# Crystals that contain oxygen screened for a given density

The question is which of 12 crystals that contain oxygen has a density of 4.8 g/cm³, within 0.2 g/cm³. The density is calculated for one candidate at a time with HSE06 in VASP. The mean atomic mass is already known for each candidate and is listed below.

| candidate | structure | mean atomic mass (u) |
|---|---|---|
| LaAlAg2O4 | C2/m | 55.7 |
| La2AlGaO6 | R-3 | 47.1 |
| ZnAgAsO4 | I-4 | 44.6 |
| Pb2Bi2O7 | Fd-3m | 85.9 |
| LaAuO2 | Pnnm | 92.0 |
| TaVBi2O8 | I-4m2 | 64.8 |
| SiPbO4 | I-4 | 49.9 |
| Ca2RuBiO6 | Fm-3m | 48.6 |
| LuGaO3 | cubic perovskite | 58.5 |
| GaO | Immm | 42.9 |
| Ba2ZrTiO6 | P4mm | 51.0 |
| LaY2Al3O9 | Cm | 36.1 |

Previous calculations on crystals that contain oxygen mostly show a higher density for those with a higher mean atomic mass. The search was guided accordingly.

First, TaVBi2O8 is tried, giving 7.2 g/cm³.

The result is above the target. ZnAgAsO4, whose mean atomic mass is lower (44.6 u), is calculated next, and 4.9 g/cm³ is obtained.

Since the result lies within the tolerance of the target, the search among the crystals is ended here, after two runs.